I want the strain along [001] under uniaxial stress at which the mean nearest-neighbour distance of Na4FeO3 (Cc) reaches 2.0772 Å, within 0.0004 Å. I calculate it with PBEsol in Quantum ESPRESSO 7.5. The available settings are -1, 0, +1 and +2 %, and nothing in between.

First run, at +1 %: 2.0753 Å. The value so far is too low. Since stretching a crystal usually moves its atoms apart, I moved to +2 %, which gave 2.0770 Å. That is within the tolerance, so I stop here.